At which biaxial strain in the (001) plane does the maximum zone-centre phonon frequency without LO shift of GaCo (CsCl type) reach 254.3 cm⁻¹, within 1.0 cm⁻¹? We answered this with calculations using PET-MAD-S 1.6 in UPET 0.3.1. Calculations are available only at -4.5, -3, -1.5 and 0 %, so the answer is limited to these settings.

Starting at 0 %, we obtain 243.8 cm⁻¹. With the first run at an extreme setting giving too low a value, there was only one way to go, and -3 % was run next, giving 260.4 cm⁻¹.

A straight line through the last two runs reaches the target at about -1.9 %. The nearest available setting is -1.5 %, which gives 253.8 cm⁻¹. This is within the tolerance, which ends the search after three runs.

The table below lists all runs described above, in the order in which they were made.

| strain (%) | max. phonon at Γ, no LO shift (cm⁻¹) |
|---|---|
| 0 | 243.8 |
| -3 | 260.4 |
| -1.5 | 253.8 |